At which biaxial strain in the (100) plane does NiPtSi2 (Pmc2_1) reach a density of 9.48 g/cm³, within 0.01 g/cm³? We settle this with PBE calculations done in VASP. The available settings are -2.4, -1.6, -0.8 and 0 %, and any answer must come from this list.

The search begins at 0 %, with a result of 9.35 g/cm³.

Our current value was too low. Physics helps here: stretching a crystal usually lowers its density. That fixes the side of the next setting, -1.6 %, and the run there gave 9.48 g/cm³.

This result is inside the tolerance, so the search is complete.